The question is which of 11 iodine-doped crystals that contain sulfur has a substitution energy of 1.2 eV, within 0.1 eV. The substitution energy was calculated for one candidate at a time, with r2SCAN in the unnamed code.

Earlier calculations provide the distance to the site's neighbours for every candidate, as shown in the following table.

| candidate | crystal structure | defect | mean distance to neighbours (Å) |
|---|---|---|---|
| Y4Te4SeS | Imm2 | I-doped, cell of 30 atoms | 3.311 |
| InS | Pnnm | I-doped, cell of 32 atoms | 3.052 |
| NaCrS2 | R-3m | I-doped, cell of 28 atoms | 2.824 |
| V5S4 | I4/m | I-doped, cell of 27 atoms | 2.674 |
| Cd5Te2SeS2 | R3m | I-doped, cell of 30 atoms | 3.081 |
| Sb4Te4SeS | P1 | I-doped, cell of 30 atoms | 3.324 |
| TaSn2Se3S3 | – | I-doped, sheet, cell of 27 atoms | 3.125 |
| La4Se3S | Pm-3m | I-doped, cell of 32 atoms | 3.275 |
| Cu2ZnSnS4 | I-4 | I-doped, cell of 32 atoms | 2.826 |
| ZnHgSeS | Pmm2 | I-doped, cell of 32 atoms | 2.942 |
| Zn5Be2Se3S4 | R3m | I-doped, cell of 42 atoms | 2.787 |

Among iodine-doped crystals that contain sulfur, a larger distance to the site's neighbours has generally gone together with a lower substitution energy in earlier results. The selection here is guided accordingly.

1. The calculation for I-doped TaSn2Se3S3, the first candidate, gives 0.1 eV.
2. That is too low, so the next candidate should have a smaller distance to the site's neighbours: I-doped ZnHgSeS, at 2.942 Å. It gave 0.9 eV.
3. Draw a straight line through the last two points. It reaches the target at a distance to the site's neighbours of roughly 2.873 Å. I-doped Cu2ZnSnS4, at 2.826 Å, is the closest match left. It gives 1.4 eV.

I have to report that the search did not turn up the crystal. From the data collected so far, and following the selection rule, its distance to the site's neighbours ought to lie between 2.826 Å and 2.942 Å. No candidate that has not yet been tried sits in that window. For reference, the closest result was 1.4 eV for I-doped Cu2ZnSnS4.